This part of the data set records a search for the pressure that brings the lattice parameter a of AgSiB (P6_3/mmc) to 3.414 Å, to within 0.003 Å, using calculations with PBEsol in VASP. Because runs are possible only at 0, 2.5, 5, 7.5 and 10 GPa, any setting outside this list lies beyond what the data set can address.

The first run, at 5 GPa, gives 3.403 Å. The result up to here was too low. Given that pressure usually shortens the lattice parameters, the appropriate next setting was 2.5 GPa, and it gave 3.416 Å. The value of 3.416 Å obtained at 2.5 GPa meets the target, so the search stops here after two runs.